The task: find, among 8 crystals that contain copper, a crystal whose formation energy comes within 0.006 eV/atom of -0.070 eV/atom. Quantum ESPRESSO 7.5 computes one candidate after the other with PBE.

Earlier work has calculated the mean nearest-neighbour distance for all candidates. The table lists them.

```
candidate    structure  mean nearest-neighbour distance (Å)
Cu2AuAsSeS3         Cm                                 2.34
Zn3Cu2Au7        P-62m                                 2.76
TiTaCu2        Heusler                                 2.68
GaNiCuAg         F-43m                                 2.61
V6NiCu            Pm-3                                 2.39
HfCu           WC type                                 2.81
CoCuSiGe        Pmn2_1                                 2.34
Co3Ni2Cu         P-3m1                                 2.48
```

In earlier results for crystals that contain copper, candidates whose mean nearest-neighbour distance is larger mostly have a formation energy that is higher. This guides which one the search tries. For HfCu, the first candidate, the calculation returns 0.166 eV/atom. Since the value lies above the target, we choose Cu2AuAsSeS3 for its smaller mean nearest-neighbour distance, 2.34 Å. Its result is -0.070 eV/atom. With that, the search finds its crystal and ends.